Among 10 crystals of space group P3m1 that contain oxygen, the one with a lattice parameter a of 3.7211 Å, within 0.0300 Å, was sought. The lattice parameter a was calculated for one candidate at a time with LDA in Quantum ESPRESSO. The mean atomic mass of each candidate is already known and is listed below.

```
candidate  mean atomic mass (u)
MgZn2O3                      34
HfTiNbO6                     46
Zn2CdO3                      49
ScInO3                       42
La5ScO9                      59
La5YO9                       62
MgCd3O4                      53
Zn2CuO3                      40
GaAgO2                       52
CdNiO2                       51
```

Earlier results for crystals of space group P3m1 that contain oxygen show that those with a higher mean atomic mass mostly have a larger lattice parameter a. This relation was used to guide the choice of candidates.

1. For GaAgO2, the first candidate, the calculation gave 3.0922 Å.
2. A crystal with a higher mean atomic mass was needed after this low value, and La5YO9, at 62 u, was calculated, giving 3.8468 Å.
3. The two most recent results, joined by a straight line, point to a mean atomic mass of roughly 60 u. La5ScO9, with 59 u, is the nearest remaining candidate, and its calculation gave 3.8254 Å.
4. A crystal with a lower mean atomic mass was needed after this high value, and MgCd3O4, at 53 u, was calculated, giving 3.4584 Å.

The search was concluded without a match. On the basis of the results obtained and the rule by which the search was guided, the sought crystal would be expected to have a mean atomic mass between 53 u and 59 u, but none of the remaining untried candidates falls in that range. The closest value found was that of La5ScO9, at 3.8254 Å.